# Target transverse strain of In2Si2O7 (C2/m): scan in strain along [100] under uniaxial stress

This section finds the strain along [100] under uniaxial stress giving In2Si2O7 (C2/m) a transverse strain of 0.9 %, within 0.1 %, using PBEsol calculations in VASP 6.6.1. Runs exist for -2.4, -1.2, +1.2 and +2.4 % only. Other settings are not covered.

At +1.2 %, the first calculation yields −0.4 %. The current value is too low. Since a crystal that is stretched in one direction usually shrinks across it, the next setting is −1.2 %, which gives 0.4 %. A straight line through the last two runs reaches the target at about −2.7 %. The nearest available setting is −2.4 %, which gives 0.9 %. This value meets the target within the tolerance, and the search is finished after three runs.

Table of runs, in the order performed:

| strain (%) | transverse strain (%) |
|---|---|
| 1.2 | −0.4 |
| −1.2 | 0.4 |
| −2.4 | 0.9 |